## A target c-axis thermal expansion coefficient at 300 K among crystals that contain fluorine

Calculations with PBEsol in Quantum ESPRESSO are made, candidate by candidate, to find which of 8 crystals that contain fluorine reaches a c-axis thermal expansion coefficient at 300 K of 14.34 ×10⁻⁶/K within 0.90 ×10⁻⁶/K. Values of shear modulus from earlier calculations are available for all candidates. They are given below.

```
candidate  structure  shear modulus (GPa)
MgF2          rutile                   51
KHF2          I4/mcm                   15
SrClF         P4/nmm                   27
GaF3            R-3c                   45
PbClF         P4/nmm                   21
AlF3            R-3c                   60
BaClF         P4/nmm                   20
LiHF2           R-3m                   20
```

Among crystals that contain fluorine, a higher shear modulus has mostly gone with a smaller c-axis thermal expansion coefficient at 300 K in earlier results. The choice of candidate is guided by this. The c-axis thermal expansion coefficient at 300 K of AlF3, taken first, comes out as 2.44 ×10⁻⁶/K. With the result too low, MgF2 is calculated next, as its shear modulus of 51 GPa is lower. The value obtained is 13.34 ×10⁻⁶/K. From a straight line through the two most recent points, a shear modulus of about 50 GPa is expected to meet the target. Among those left, GaF3 (45 GPa) is nearest, and its result is 2.20 ×10⁻⁶/K. A step away from the target is seen for GaF3, against the rule of thumb. The shear modulus is thus not all that matters. The search is resumed. A lower shear modulus is sought because the last value is too low. The candidate SrClF (27 GPa) is taken and gives 14.29 ×10⁻⁶/K. The result for SrClF, 14.29 ×10⁻⁶/K, meets the target.